Finding the biaxial strain in the (001) plane at which Ga2AsP (P-4m2) reaches the wanted minimum direct gap

This report tracks a search for the biaxial strain in the (001) plane that brings the minimum direct gap of Ga2AsP (P-4m2) to 1.34 eV within 0.02 eV, using HSE06@PBE in GPAW 26.7.0. Structures come from an earlier relaxation with PBE. At present, runs can be done only at -1.6, -0.8, 0, +0.8 and +1.6 %.

Run 1 at 0 % gives 1.59 eV. This is too high, and one run does not show which way to go, so a second run follows at -0.8 %. It gives 1.64 eV. The last step went the wrong way, so the next run is at +0.8 %, on the other side. It gives 1.47 eV. A linear estimate from the last two runs puts the target near +2.02 %. We run at +1.6 %, the closest available setting, and get 1.33 eV. The target, 1.34 eV, is met within tolerance. Search complete.